### Finding the strain along [001] under uniaxial stress that gives MgZn4Te4Se (Imm2) the wanted uniaxial stress

So here's the problem: for MgZn4Te4Se (Imm2), what strain along [001] under uniaxial stress gives a uniaxial stress of 0.5 GPa, to within 0.1 GPa? We'll work it out with PET-MAD-S 1.6+D3(BJ) calculations in UPET. Runs exist for -2.4, -1.2, +1.2 and +2.4 %. Those are the only settings we can pick from.

Our first setting is -2.4 %, and it gives -0.9 GPa. The current value is too low. It is known that more stretching needs more tensile stress. Following that, the next setting is -1.2 %, with a result of -0.5 GPa.

That went the right way without reaching the target. Going further, to +2.4 %, gives 1.0 GPa. Using a straight line through the two latest runs, we'd expect the target at about +1.2 %. We run the nearest setting, +1.2 %, and get 0.5 GPa. That meets the target of 0.5 GPa within the tolerance. The search took four runs in total.